### Matching a target formation energy among crystals of space group Pbam

The aim is to find, among 11 crystals of space group Pbam, one with a formation energy of -1.36 eV/atom, to within 0.07 eV/atom. Candidates are calculated one after another with PBEsol, using VASP. From previous calculations, the volumes per atom of the candidates are:

| candidate | volume per atom (Å³) |
|---|---|
| BaTa2O6 | 13.8 |
| Ta2Se5 | 28.3 |
| In4PbI6 | 36.6 |
| Al2Ga2Bi2S9 | 22.8 |
| Cd2SnO4 | 12.7 |
| Cs2HgSe2 | 39.9 |
| Ge2SnO4 | 14.4 |
| Ta2S5 | 25.5 |
| Cs2HgTe2 | 46.9 |
| Ca2PbO4 | 13.7 |
| Cs2HgS2 | 36.2 |

In previous results for crystals of space group Pbam, the formation energy is mostly higher when the volume per atom is larger. That trend guides which candidate to try. The search begins with Cs2HgTe2, whose formation energy is -0.75 eV/atom. Since the value lies above the target, we take In4PbI6, whose volume per atom is smaller at 36.6 Å³. Its result is -0.64 eV/atom. The result for In4PbI6 moved away from the target, against the rule of thumb. So volume per atom alone does not settle it, and the search goes on. Since the value lies above the target, we take Ta2S5, whose volume per atom is smaller at 25.5 Å³. Its result is -0.65 eV/atom. Too high, so a smaller volume per atom is wanted next. Ge2SnO4, with 14.4 Å³, gives -1.40 eV/atom. Since this lies within the tolerance, the search ends with this crystal.